Finding the pressure that gives Ta2NbVN4 (P3m1) the right change in volume per atom

To settle which pressure yields a change in volume per atom of -2.20 % for Ta2NbVN4 (P3m1), within 0.10 %, a series of PBE calculations was run in Quantum ESPRESSO. Because runs can only be performed at 1.5, 3, 4.5 and 6 GPa, the question comes down to choosing among these settings.

A first calculation at 4.5 GPa yields -1.88 %. This result is above the target, and one run alone cannot show which way the setting should move, so the next run is made at 6 GPa, giving -2.46 %. In the end no setting hits the mark. The neighbouring settings 4.5 GPa and 6 GPa give results that bracket the target of -2.20 %, yet neither falls within the tolerance. The closer of the two is 6 GPa, at -2.46 %, and a straight line between the two results would reach the target at roughly 5.3 GPa.